# Finding the thickness of a film with (100) faces at which WGe2 (I4/mmm) reaches a target surface energy

Calculations with r2SCAN in the unnamed code were used to determine the thickness of a film with (100) faces at which WGe2 (I4/mmm) attains a surface energy of 2.04 J/m², within 0.01 J/m². Only the settings 5, 8.3, 11.6 and 14.9 Å are accessible in the present set of runs.

We started at 14.9 Å, which gives 2.07 J/m². 8.3 Å was tried next, because the first run, made at the end of the range of settings, gave a value that was too high and left candidates on one side only. It gave 2.04 J/m². This meets the target: at 8.3 Å, the value is 2.04 J/m², after two runs in total.